For C4S3Cl4 (P-1), the pressure is sought at which the minimum direct gap equals 2.89 eV within a tolerance of 0.02 eV. The calculations are done with HSE06+D3(BJ) in the unnamed plane-wave code. Runs are possible at 0, 1.5, 3 and 4.5 GPa, and at no intermediate or other setting.

At 0 GPa, the first calculation yields 3.17 eV. The first run, at the extreme setting, gave a value that was too high, which leaves only one direction open. The run at 1.5 GPa comes next and yields 3.02 eV. A linear estimate from the last two results places the target at about 2.8 GPa. The closest setting available, 3 GPa, gives 2.90 eV. This lies within the tolerance of the target value, and no further runs are needed.